# Matching a target band gap within a set of crystals that contain arsenic

Goal: a band gap of 0.63 eV, within 0.07 eV. Candidates: 8 crystals that contain arsenic. Method: rSCAN in VASP 6.6.1, one candidate per run. The structures used here come from an earlier relaxation with LDA. The table below gives the mean atomic mass of all candidates. These values are known beforehand.

\begin{tabular}{lr}
\hline
candidate & mean atomic mass (u) \\
\hline
FeAs2 (Pnnm) & 69 \\
ZrHfAs4 (Pmn2\_1) & 95 \\
Al3Sb2As5 (R3m) & 70 \\
Al3In2As5 (R3m) & 69 \\
Al3Ga2As5 (R3m) & 60 \\
InAsO4 (Cmcm) & 42 \\
Al3BAs4 (R3m) & 49 \\
In4Sb2AsP (Aem2) & 101 \\
\hline
\end{tabular}

Earlier results for crystals that contain arsenic show that a higher mean atomic mass mostly goes with a smaller band gap. This guides the choice.

1. The search begins with ZrHfAs4, which gives 0.00 eV.
2. The result is below the target. Next: a crystal with a lower mean atomic mass, namely Al3Sb2As5 (70 u). Result: 0.00 eV.
3. Below the target. Next candidate: Al3BAs4, with a lower mean atomic mass of 49 u. Result: 0.65 eV.

So this is the crystal we were looking for.